To locate the pressure that brings the mean nearest-neighbour distance of LaAlO3 (R-3c) to 2.004 Å (tolerance 0.001 Å), we carried out a series of PBE+D3 calculations with SIESTA 5.4.2. Calculations are available only at the following settings: 0, 3, 6 and 12 GPa.

We began at 0 GPa, which yields 2.033 Å. It is known that pressure usually brings the atoms closer together. As the value so far was too high, the search moved to 6 GPa, where the result was 2.017 Å.

A linear estimate from the last two results places the target near 10.9 GPa. At the closest available setting, 12 GPa, we obtain 2.004 Å. With the target of 2.004 Å reproduced within the tolerance, the search is complete.